**Selecting from crystals of space group I-4m2 for a required minimum direct gap**

We look for a crystal with a minimum direct gap of 1.9 eV, give or take 0.1 eV, among 12 crystals of space group I-4m2. Each candidate is calculated in turn with PBEsol in Quantum ESPRESSO 7.5. We took the structures as relaxed with PBE and did not relax them again. The mean atomic mass is known beforehand for all candidates and is given in the following table.

```
candidate  mean atomic mass (u)
ZrHfSi2O8                 37.82
LaNbSi2O8                 34.66
Al3Ga2P5                  37.53
Zn4PbS5                   62.90
HfTiO4                    48.39
HfTiSi2O8                 34.21
Al3Ga2Sb5                 82.92
Al3Ga2As5                 59.50
ZrSiO4                    30.55
AlIn2As2P                 72.91
SiGe4                     63.72
AlGa4N5                   37.59
```

In crystals of space group I-4m2, as earlier results show, the minimum direct gap mostly decreases as the mean atomic mass becomes higher. This served as our guide in the search.

We start with Al3Ga2Sb5, which gives 0.4 eV.

Since the value is too low, the next choice is SiGe4, with a lower mean atomic mass of 63.72 u. Its result is 0.2 eV.

SiGe4 did not behave as the rule of thumb predicts, so the mean atomic mass is not all that counts. The search continues from here. To bring the value up, we take AlGa4N5, which has a lower mean atomic mass (37.59 u). This gives 1.9 eV.

This crystal is the one the search was after. Finding it took three runs in total.